The pressure of Ti (fcc) should come to 2.8 GPa, within 0.9 GPa. The question is which volume per atom achieves this, and RPBE calculations in the unnamed plane-wave code settle it. Runs were possible at a fixed set of values, namely 15.807, 17.244, 17.963, 18.681, 19.401 and 20.118 Å³.

We start at 17.963 Å³. The result is 0.0 GPa. A known effect guides the next step: a smaller volume means a higher pressure. The value so far is too low. So the search moves to 17.244 Å³. That run gives 4.4 GPa. The two neighbouring settings 17.244 Å³ and 17.963 Å³ enclose the target of 2.8 GPa. Yet neither result lands within the tolerance. There is no setting in between to try. The best available is 17.244 Å³, at 4.4 GPa. A linear estimate places the target near 17.51 Å³.